Question: at what pressure does the volume per atom of TaS2 (R3m) reach 18.81 Å³, within 0.07 Å³? I answered this with r2SCAN+D3(BJ) calculations in VASP. Only 0, 0.5, 1 and 2 GPa can be run, and nothing in between.

A first run at 0 GPa yields 19.42 Å³. The value so far is too high. Since pressure lowers the volume per atom, the next setting to try is 0.5 GPa, which gives 19.20 Å³. A straight-line estimate through the last two runs gives about 1.39 GPa. Running the nearest setting, 1 GPa, yields 19.00 Å³. The change was in the right direction but too small. A run at 2 GPa gives 18.66 Å³. Result: no match. The neighbouring settings 1 GPa and 2 GPa straddle 18.81 Å³, and neither is within the tolerance. 2 GPa is nearest, at 18.66 Å³, and a linear estimate between them places the target at about 1.56 GPa.